The linear thermal expansion coefficient at 300 K of Pt3Sn (Cu3Au type) is to be brought to 10.46 ×10⁻⁶/K, within 0.20 ×10⁻⁶/K, by choice of the pressure. Runs at several settings are calculated with PBEsol in VASP. The runs are restricted to 0, 3, 6, 9 and 12 GPa.

A first run at 0 GPa gives 11.62 ×10⁻⁶/K.

Too high a value was returned by the first run, made at an extreme setting. This left settings on a single side, of which 3 GPa was taken next. It gave 10.49 ×10⁻⁶/K. Since the tolerance is satisfied, the search stops at this point, after two runs.